We want the pressure at which GeBi2Te4 (R-3m) has a volume per atom of 33.96 Å³, give or take 0.20 Å³, and find it with rVV10 in the unnamed plane-wave code. The set of possible runs is fixed: 0, 2, 4 and 8 GPa.

A first calculation at 2 GPa yields 32.32 Å³. So far the result is too low, and we know that pressure lowers the volume per atom. That points to 0 GPa as the next setting. It gives 33.92 Å³. This meets the target of 33.96 Å³ within the tolerance, so no further runs are needed.